For Ge4TeSe2S (Pm), the task is to find the strain along [100] under uniaxial stress at which the minimum direct gap comes to 0.65 eV, give or take 0.01 eV. The runs were done with rev-vdW-DF2 in VASP 6.6.1. Since the calculations can only be done at -2, -1, 0, +1 and +2 %, the question really comes down to which of these settings gets closest.

The first run, at 0 %, gives 0.68 eV. That is too high, and one run alone does not tell which way to go, so the second run is at +1 %. It gives 0.71 eV. Drawing a straight line through the last two results puts the target at roughly -1.0 %. The closest setting I could use is -1 %, and it gives 0.65 eV. That is close enough to 0.65 eV, so no further runs were needed.